To find at which pressure the lattice parameter c of Al2PN (P3m1) comes to 5.7349 Å, within 0.0040 Å, we ran calculations with LDA in GPAW. Only the settings 0, 2.5, 5 and 7.5 GPa can be used for the calculations.

Starting at 7.5 GPa, the calculation gives 5.6507 Å. With the result too low, the choice of the next setting follows from the fact that pressure usually shortens the lattice parameters. Running 5 GPa gives 5.6761 Å. Drawing a straight line through the last two results gives about -0.8 GPa for the target. The closest setting that can be run is 0 GPa. It gives 5.7324 Å. This meets the tolerance, and no further runs are needed.